Choosing the strain along [001] under uniaxial stress that gives Zn5Te2Se3 (Imm2) its target volume per atom

We seek the strain along [001] under uniaxial stress at which Zn5Te2Se3 (Imm2) has a volume per atom of 25.109 Å³ (tolerance 0.010 Å³). The volume per atom is calculated with Stillinger-Weber, using LAMMPS 22 Jul 2025. We may carry out runs at -1, 0, +1 and +2 % and at no intermediate or additional settings.

We start at 0 % and obtain 25.026 Å³.

At present the value is too low. It is known that stretching a crystal usually gives it more volume, so the search moves to +1 %. This gives 25.110 Å³.

That is close enough to the target, so we stop here.

By interpolation, the setting for exactly 25.109 Å³ is about +0.99 %.